## The Fermi velocity of HgGeSb2 (R3m) as a function of strain along [0001] under uniaxial stress: locating the target

For HgGeSb2 (R3m), we are looking for the strain along [0001] under uniaxial stress that gives a Fermi velocity of 4.577 ×10⁵ m/s within 0.008 ×10⁵ m/s. Each run is an r2SCAN+SOC calculation in the unnamed code. Before these calculations, we relaxed all structures with PBEsol. Only -0.8, 0, +0.8 and +1.6 % are open to us as settings for the runs.

Starting from 0 %, we get 4.523 ×10⁵ m/s. Since the value is too low and one run can't show the direction, we checked +0.8 % as well, which gives 4.577 ×10⁵ m/s. This is close enough to the target of 4.577 ×10⁵ m/s, and we stop after two runs.